## Finding the share of Pb replaced by Sr at which PbS (rock salt) reaches a target band gap

Target: a band gap of 1.4 eV for PbS (rock salt), with a tolerance of 0.1 eV. We vary the share of Pb replaced by Sr and calculate each case with LDA in SIESTA. Only 0, 25, 50, 75 and 100 % are possible settings for a run here.

Run one, at 25 %: 0.3 eV. Too low, and with a single point the direction is unclear. A second run at 75 % gives 1.3 eV. That is within the tolerance, so the search stops here.